**Searching films with (010) faces that contain tin for a wanted surface energy**

Among 14 films with (010) faces that contain tin, we want one whose surface energy comes to 1.243 J/m², within 0.030 J/m². The calculations use PBEsol in Quantum ESPRESSO 7.5, one candidate at a time. Before we start, it helps to look at the mean nearest-neighbour distance of each candidate. These values come from earlier calculations:

```
candidate	crystal structure	film	mean nearest-neighbour distance (Å)
GeSn2Pb3(010)	Imm2	7.0 Å	2.85
HfSnO4(010)	P2_1/c	7.2 Å	2.00
Cd2SnO4(010)	Pbam	10.0 Å	2.10
SnSiO4(010)	Cmmm	12.9 Å	1.85
SrScSi2Sn2(010)	Amm2	4.2 Å	2.81
CdCu2SnO4(010)	C2/m	6.5 Å	1.90
Cu2SnS3(010)	Cc	17.1 Å	2.28
HfSnS4(010)	Pc	12.6 Å	2.49
Ca2SnO4(010)	Pbam	9.7 Å	2.12
CuPtSn2(010)	Pnnm	3.5 Å	2.61
MgSnO2(010)	P2_1/m	3.5 Å	2.00
AuSn4(010)	Ccce	11.8 Å	2.83
PdSn(010)	Pnma	7.9 Å	2.65
AuPdSn8(010)	C222	5.8 Å	2.75
```

For films with (010) faces that contain tin, a larger mean nearest-neighbour distance mostly goes with a lower surface energy, as earlier results show. That helps us decide which candidate to try.

Our first candidate, HfSnS4(010), gives 0.534 J/m². Too low. So we look for a smaller mean nearest-neighbour distance and choose SnSiO4(010), at 1.85 Å. Its result is 1.227 J/m². We have found our crystal, so the search is finished.